Picking from crystals that contain zirconium by formation energy

Search among 12 crystals that contain zirconium for a formation energy of -0.497 eV/atom, tolerance 0.030 eV/atom. Each candidate run separately with PET-OMat-S in UPET 0.3.1. Each candidate already has a calculated mean nearest-neighbour distance. The values are below.

```
candidate       structure  mean nearest-neighbour distance (Å)
ZrSnSe4              Cmmm                               2.6750
Sc2ZrNbAg4           Pmm2                               2.9264
ZrTiSi2Ge2             P2                               2.6268
Zr4Cr2C3N3           P4mm                               2.1363
Zr2HfTiN2            Amm2                               2.1868
Zr2VCN2              P3m1                               2.2077
ZrHf5Ni3Pt3Ge6       Pmm2                               2.5938
ScZrPd4             F-43m                               2.7982
ZrNb2IrSi4             Pm                               2.5202
Zr2HfTiSi4           Pmm2                               2.6877
ZrWN2                Pmm2                               2.2154
ZrWN2                Imm2                               2.2090
```

We pick using a trend seen before in crystals that contain zirconium. Those with a larger mean nearest-neighbour distance mostly have a higher formation energy. The trend is not assumed beyond crystals that contain zirconium.

1. Started with ZrWN2 (Imm2). Got -0.984 eV/atom.
2. Under target, so larger mean nearest-neighbour distance next. Candidate ZrTiSi2Ge2, mean nearest-neighbour distance 2.6268 Å. Result: -0.484 eV/atom.

This crystal is the one we wanted. Search done after two runs.